## Finding the biaxial strain in the (010) plane at which Ga3InO6 (Cm) reaches a target volume per atom

Here the biaxial strain in the (010) plane is varied until the calculated volume per atom of Ga3InO6 (Cm) lies within 0.01 Å³ of 11.84 Å³. All runs use PBEsol in VASP. Runs are possible only at the following settings: -0.5, 0, +0.5 and +1 %.

The first run, at 0 %, gives 11.65 Å³. The value obtained so far is too low. Because stretching a crystal usually gives it more volume, the search moves to +0.5 %, which gives 11.75 Å³. Drawing a straight line through the two most recent results puts the target near +0.95 %, so the next run uses the closest available setting, +1 %, and obtains 11.84 Å³. The value is close enough to the target, and the workflow ends the search at this point.

The following table gathers the runs from the preceding steps, kept in the order in which they were made.

```
strain (%),volume per atom (Å³)
0,11.65
0.5,11.75
1,11.84
```